The aim here is to find the biaxial strain in the (0001) plane at which SiC (P3m1) has a density of 3.20 g/cm³, give or take 0.01 g/cm³, using calculations with CHGNet 0.3.0+D3(BJ) in the chgnet package. Only certain settings are open to the calculations here, namely -2.4, -1.2, 0, +1.2 and +2.4 %.

The opening run is made at -1.2 % and returns 3.28 g/cm³. Because stretching a crystal usually lowers its density, a value that is too high points towards 0 %. Running that setting yields 3.24 g/cm³.

A straight line through the last two runs reaches the target at about +1.2 %. The nearest available setting is +1.2 %, which gives 3.20 g/cm³. Close enough to the target of 3.20 g/cm³, that result ends the search.